### Matching a target density within a set of crystals of four elements

Calculations with PET-OMat-S in UPET, performed for one candidate at a time, were used to find which of 9 crystals of four elements has a density of 5.396 g/cm³, within 0.200 g/cm³. The table below lists the known mean atomic mass of each candidate.

| candidate | mean atomic mass (u) |
|---|---|
| ZrTi6CrC4 (P-6m2) | 39.9 |
| Zr2Si3GeN8 (R-3m) | 32.2 |
| CoNi2Cu6Pt3 (Pmm2) | 95.2 |
| Al3B3P2N4 (Cm) | 19.3 |
| Ba2CeCrS6 (P4/mmm) | 65.9 |
| Nb4WCN4 (R3m) | 62.4 |
| ZrSiGe2O8 (Cmm2) | 32.7 |
| AlNiCuMo (Pmmm) | 61.3 |
| MnFeNi4Pd2 (P4/mmm) | 69.8 |

The choice of the next candidate was based on earlier results for crystals of four elements, in which a higher mean atomic mass mostly accompanies a higher density.

We began with AlNiCuMo, whose density comes out as 7.706 g/cm³. With the value above the target, we turned to ZrSiGe2O8, whose mean atomic mass is lower at 32.7 u, giving 5.353 g/cm³. This crystal is therefore the one sought, and the search ended after two runs.